For BPO4 (I-4), the task is to locate the biaxial strain in the (100) plane that gives a band gap of 7.32 eV, with a tolerance of 0.02 eV. The runs are done with PBEsol in VASP 6.6.1. We cannot choose the setting freely, because runs are possible only at -1.5, 0, +1.5 and +3 %.

A first calculation at +3 % yields 6.97 eV. Since the first run, made at the end of the range, gave a value that was too low, every setting that could raise it lies on the same side. We take +1.5 % next and find 7.15 eV.

The linear estimate from the last two runs is about +0.1 %. The nearest available setting is 0 %, and there the value is 7.31 eV. With 7.31 eV at 0 %, the target of 7.32 eV is met, and the search ends after three runs.